**Looking through crystals of space group P-3m1 for a target maximum zone-centre phonon frequency without LO shift**

Among 12 crystals of space group P-3m1, one with a maximum zone-centre phonon frequency without LO shift of 663.9 cm⁻¹, within 30.0 cm⁻¹, is wanted. The calculations are done with PBEsol in VASP 6.6.1, candidate by candidate. For each candidate we already have the bulk modulus from previous calculations:

| candidate | bulk modulus (GPa) |
|---|---|
| Ti3C2N | 277.03 |
| SrIn2H2 | 40.14 |
| ZnPb2Te3 | 49.38 |
| SrCd2As2 | 53.04 |
| Si3Sn | 73.39 |
| Y2SeO2 | 118.88 |
| AlGaCu2O4 | 174.10 |
| Al3Cu2 | 111.77 |
| NiCu2Ag | 160.17 |
| Sr2CaBi2 | 30.40 |
| BaCd2As2 | 51.48 |
| Zr3C2N | 245.69 |

The choice of candidate is guided by earlier results for crystals of space group P-3m1, in which a higher bulk modulus mostly came with a higher maximum zone-centre phonon frequency without LO shift.

A first calculation for ZnPb2Te3 gives 124.8 cm⁻¹.

The value falls short of the target, so we go to a higher bulk modulus. For Zr3C2N (bulk modulus 245.69 GPa), the result is 627.1 cm⁻¹.

Drawing a straight line through the previous two points, the target should be near a bulk modulus of 260.07 GPa. The nearest remaining candidate is Ti3C2N, at 277.03 GPa, which gives 695.4 cm⁻¹.

After three runs, the search ends without a match. From the results so far and the rule that guided the search, the crystal we are looking for should have a bulk modulus between 245.69 GPa and 277.03 GPa. However, none of the untried candidates falls in that range. The closest result was that of Ti3C2N, at 695.4 cm⁻¹.